For HfWO4 (Pmn2_1), the biaxial strain in the (001) plane giving a density of states near the Fermi level of 0.356 states/eV per atom, within 0.004 states/eV per atom, is located through LDA calculations in VASP. Structural relaxation was done separately, with PBE, before these runs. The available settings are limited to -1.2, 0, +1.2 and +2.4 %. No other values can be run.

A first calculation at -1.2 % yields 0.330 states/eV per atom. The opening run at the end of the available range fell short of the target. With one side excluded, 0 % is tried next. It gives 0.357 states/eV per atom. The result lies within the tolerance, and no further runs are needed. An interpolation between runs puts the exact value of 0.356 states/eV per atom near -0.04 %.